To find a crystal among 13 crystals that contain indium with a band gap of 1.8 eV (within 0.1 eV), I calculated candidates one at a time using HSE06 in the unnamed code. Structures came from an earlier relaxation with PBEsol. Below is the mean atomic mass of each candidate, which is known in advance.

```
candidate           mean atomic mass (u)
In6SbAs4P (Cm)                        95
ScIn2Cu3O6 (C2/m)                     47
ScInCdO4 (R3m)                        48
In2CuSnO6 (P-6m2)                     51
In2Te (C2/m)                         119
InAgO2 (R-3m)                         64
ScIn3N4 (R3m)                         56
Al3InSb3As (R3m)                      79
In2AsP (P3m1)                         84
Sc3In2N5 (Immm)                       43
YAl2InN4 (P-42m)                      39
Ga2InN3 (Imm2)                        49
ScIn4SbAs5N (P3m1)                    85
```

The choice is guided by a trend seen in earlier results for crystals that contain indium: a higher mean atomic mass mostly goes with a smaller band gap. For ScInCdO4, the first candidate, the calculation gives 2.7 eV. Since the result is above the target, I picked Al3InSb3As, with a higher mean atomic mass of 79 u, and got 1.1 eV. Based on a straight line through the previous two results, a mean atomic mass of about 65 u should do it. That makes InAgO2 (64 u) the best choice left, and it gives 1.6 eV. From a linear estimate, the target should be near a mean atomic mass of 58 u. Among the remaining crystals, ScIn3N4 (56 u) is closest and gives 1.3 eV. Against expectation, ScIn3N4 lands further from the target, which shows that mean atomic mass isn't the only factor. With the last result too low, Ga2InN3 follows (mean atomic mass 49 u, which is lower), and it gives 1.8 eV. It falls within the tolerance, so the crystal has been found.